I want the biaxial strain in the (001) plane at which MgSn5O6 (P4mm) has a band gap of 0.96 eV, to within 0.03 eV. The runs are rSCAN calculations in VASP. The structures were relaxed beforehand with rev-vdW-DF2, not with the method used here. I can only run the calculations at -1.5, 0, +1.5 and +3 %.

Starting point: 0 %, giving 0.76 eV.

That is too low, and one run does not tell me which way to move, so I try −1.5 % next. It gives 0.55 eV.

A straight line through the last two runs reaches the target at about +1.4 %. The nearest available setting is +1.5 %, which gives 0.97 eV.

That is inside the tolerance, and I need no further runs.